# Strain along [0001] under uniaxial stress and the volume per atom of BiSb (R3m)

The task is to find the strain along [0001] under uniaxial stress at which the volume per atom of BiSb (R3m) reaches 31.85 Å³, within 0.04 Å³. LDA calculations in VASP provide the answer. The setup permits calculations at 0, +1.5, +3 and +4.5 % and at no other settings.

A first calculation at 0 % returns 31.63 Å³. The current result is too low, and stretching a crystal usually gives it more volume. The search therefore tries +1.5 % next and obtains 31.87 Å³. That meets the target of 31.85 Å³ within the tolerance, and the search stops. Interpolating the results gives about +1.38 % for exactly 31.85 Å³.